# Finding the biaxial strain in the (11-20) plane that gives AgInTe2 (R3m) the wanted mean nearest-neighbour distance

Task: find the biaxial strain in the (11-20) plane at which the mean nearest-neighbour distance of AgInTe2 (R3m) reaches 2.829 Å, within 0.001 Å. Calculations use PBEsol in GPAW 26.7.0. The run grid is fixed at -2.4, -1.6, -0.8 and 0 %. Points between these settings cannot be run.

Start at -2.4 %. Result: 2.818 Å.

The value so far is too low. Since stretching a crystal usually moves its atoms apart, the next setting is -1.6 %. It gives 2.828 Å. This is within the tolerance. The search ends after two runs.